### Tuning the volume per atom of SiGeO4 (Fmmm) by pressure

We determine the pressure for which the volume per atom of SiGeO4 (Fmmm) equals 17.18 Å³ within 0.10 Å³, and we do so by running PET-OMat-S+D3(BJ) calculations in UPET 0.3.1. Only the settings 0, 4, 8, 12 and 16 GPa are open to us for calculations.

At 0 GPa, our first run yields 19.58 Å³. The current value is too high, and pressure lowers the volume per atom. The next setting is therefore 8 GPa. It returns 18.30 Å³. A straight line through the last two runs reaches the target at about 15.0 GPa. The nearest available setting is 16 GPa, which gives 17.18 Å³. The search stops here, with three runs in total, because this value matches 17.18 Å³ closely enough.

To keep track of the steps, the table below sets out every run in the order in which it happens.

```
pressure (GPa)  volume per atom (Å³)
0                              19.58
8                              18.30
16                             17.18
```